A crystal with the wanted effective hole mass among crystals that contain lithium

We look for a crystal among 9 crystals that contain lithium with an effective hole mass of 0.560 mₑ, to within 0.060 mₑ. Each run covers one candidate, with PBEsol in VASP 6.6.1. For each candidate, the minimum direct gap from earlier calculations is listed below.

```
candidate             minimum direct gap (eV)
Li4AsH (I4_1/a)                           1.3
Li2CrO4 (Cmcm)                            2.4
Li3As (P6/mmm)                            1.1
LiHf2InO6 (R3)                            4.1
LiIn5Te8 (C2)                             0.4
SrLi4Se2Cl2 (P4/mmm)                      2.9
Li3NbTe3Se (R3m)                          1.9
CaLiGaP2 (I-4m2)                          0.7
Li3InH8N4 (I-4)                           1.2
```

In earlier results for crystals that contain lithium, the effective hole mass is mostly larger where the minimum direct gap is larger. This is used to pick candidates.

The first candidate is LiIn5Te8, with an effective hole mass of 0.233 mₑ. Since the value is too low, we pick Li3As, whose minimum direct gap is larger at 1.1 eV. The result is 0.578 mₑ. The target of 0.560 mₑ is met, and the search ends with this crystal.